**Determination of the pressure at which VWAs2Cl2 (P-6m2) attains a specified lattice parameter c**

Calculations with PBE+D3(BJ) in GPAW are carried out at several values of the pressure until the lattice parameter c of VWAs2Cl2 (P-6m2) lies within 0.0400 Å of 13.2639 Å. Results can be obtained at 0, 2, 4 and 6 GPa and at no other setting.

The initial run is made at 0 GPa and gives 13.6261 Å. Given that pressure usually shortens the lattice parameters, a value that is too high points towards 2 GPa. The run at that setting gives 13.3623 Å.

The last step went the right way but not far enough, so the next run is at 6 GPa, further on. It gives 13.0249 Å. From the last two runs, a linear estimate puts the target at about 3.2 GPa. At 4 GPa, the nearest setting to this, the result is 13.1736 Å. No available setting meets the target. Settings 2 GPa and 4 GPa are adjacent and bracket 13.2639 Å, yet both miss it by more than the tolerance. The nearer result, 13.1736 Å, comes from 4 GPa, and a straight line between the two results crosses the target at roughly 3.0 GPa.